**Search over the biaxial strain in the (001) plane for a target density of TiN (rock salt)**

At which biaxial strain in the (001) plane does the density of TiN (rock salt) come to 5.470 g/cm³, within 0.010 g/cm³? This is determined with PET-OMAD-S in UPET. Calculations are available for -0.75, 0, +0.75 and +1.5 % only.

The search is started at 0 %, which gives 5.536 g/cm³. The result is too high, and stretching a crystal usually lowers its density. The next setting is therefore +1.5 %, for which 5.407 g/cm³ is obtained. From the last two runs, a straight line suggests about +0.77 %. The closest setting available is +0.75 %, which yields 5.471 g/cm³. The target of 5.470 g/cm³ is met within the tolerance, and the search is stopped.

The table below gives every run in the order performed.

| strain (%) | density (g/cm³) |
|---|---|
| 0 | 5.536 |
| 1.5 | 5.407 |
| 0.75 | 5.471 |